# Target band gap within crystals that contain zinc

Target: a band gap of 1.223 eV within 0.090 eV, among 11 crystals that contain zinc. Each candidate is calculated in turn with GLLB-SC in GPAW. Before these calculations, all structures were relaxed with PBE.

Mean atomic mass, already known, for each candidate:

| candidate | structure | mean atomic mass (u) |
|---|---|---|
| MgZnSe2 | P6_3mc | 61.9 |
| ZnCdTe2 | P6_3mc | 108.2 |
| ZnBeCdTe3 | P3m1 | 94.9 |
| ZnCl2 | rutile | 45.4 |
| ZnPbSeS | P3m1 | 95.9 |
| Zn2Hg3PbS6 | P3m1 | 94.3 |
| Zn4TeS3 | P-43m | 60.7 |
| Zn3SO2 | Cmc2_1 | 43.4 |
| CdZnS2 | P-4m2 | 60.5 |
| Zn2CdS3 | I-4m2 | 56.6 |
| Mg2Zn2SeS3 | Pm | 44.3 |

In earlier results for crystals that contain zinc, mean atomic masses and band gaps mostly move in opposite directions: a higher mean atomic mass usually means a smaller band gap. This guides the choice.

First candidate: ZnCl2, 5.091 eV.

The result is too high, which points to a higher mean atomic mass. The next candidate is therefore ZnCdTe2, with a mean atomic mass of 108.2 u, and it gives 1.190 eV.

Close enough to 1.223 eV, so this is the crystal sought.